The shear strain between [100] and [001] at which Si3Sn (P-4m2) attains a chosen mean nearest-neighbour distance

Here the question is at which shear strain between [100] and [001] the mean nearest-neighbour distance of Si3Sn (P-4m2) comes to 2.414 Å (within 0.001 Å). Calculations with MS2 in VASP 6.6.1 provide the answer. Runs are available at 0, +1.8, +3.6 and +5.4 % and at no other settings.

Our first calculation was done at 0 %. It yields 2.434 Å. Because the first run was already at a limit of the range and came out too high, the remaining choices all fall on one side. +3.6 % was next in line and produced 2.420 Å. Following a straight line through the two most recent runs, we expect the target around +5.1 %. At +5.4 %, the nearest available setting, we obtain 2.414 Å. The result falls within the tolerance, so this setting is the one we keep.